For GaSe (R3m), we search for the biaxial strain in the (0001) plane that gives an in-plane stress of -0.93 GPa within 0.20 GPa. The calculations use SevenNet-0+D3(BJ) in SevenNet. Calculations are possible at -2, -1, +1 and +2 % and at no intermediate or further settings.

We start at -2 % and obtain -2.08 GPa. So far the result is too low, and more stretching needs more tensile stress. The search therefore continues with +1 % and obtains 0.98 GPa. A straight line through the last two runs reaches the target at about -0.9 %. The nearest available setting is -1 %, and it gives -1.00 GPa. The value falls within the tolerance, and the search concludes here.